At which pressure does the band gap of AlGa3P4 (R3m) come to 1.46 eV? The tolerance is 0.01 eV. Runs are done with PBE in VASP 6.6.1. Calculations can be done for 0, 1.5, 3, 4.5 and 6 GPa and for no other settings.

At 0 GPa, the first calculation gives 1.53 eV.

Run one was at an extreme setting. The value was above the target. Only one direction is left to search. 3 GPa was tried next. Result: 1.46 eV. This is within the tolerance. The search ends here.